Which of the 11 crystals that contain tantalum has a Debye temperature of 580.7 K, within 10.0 K, is found by calculating candidates in turn with r2SCAN in the unnamed code.

The table gives the mean nearest-neighbour distance of the candidates, taken from earlier calculations.

| candidate | structure | mean nearest-neighbour distance (Å) |
|---|---|---|
| TiTaW2 | Cmm2 | 2.7302 |
| Ta2Pt | I4/mcm | 2.6879 |
| TaMoN2 | Pmm2 | 2.1927 |
| BaTaO3 | cubic perovskite | 2.2154 |
| TaAs2 | I4/mmm | 2.7590 |
| HfTaC2 | P4/mmm | 2.2677 |
| Ta4NbN5 | P-6m2 | 2.2233 |
| HfTa3C4 | I4/mmm | 2.2462 |
| TaWMoAs3 | P3m1 | 2.5629 |
| TiTaW2 | P4mm | 2.7461 |
| TaNb2 | I4/mmm | 2.8516 |

Within crystals that contain tantalum, earlier results show that candidates with a larger mean nearest-neighbour distance mostly have a lower Debye temperature. The next candidate is chosen accordingly. TaNb2 is calculated first and gives 250.9 K. Since the value is below the target, we move to a smaller mean nearest-neighbour distance and take HfTaC2, whose mean nearest-neighbour distance is 2.2677 Å. The result is 575.0 K. The result is within the tolerance, so this is the crystal that was looked for.